Using the unnamed code with PBEsol, we search for the biaxial strain in the (001) plane at which BaSrTi2O6 (Cm) has a band gap of 2.326 eV, to within 0.020 eV. Runs can be done at 0, +1.5, +3 and +4.5 %, but not at any setting in between or beyond.

The first run, at 0 %, gives 2.118 eV. The value from the first run, taken at one end of the settings, is too low. Settings on one side are all that is left to try. Next comes +3 %, giving 2.328 eV. That falls close enough to 2.326 eV, and the search is done.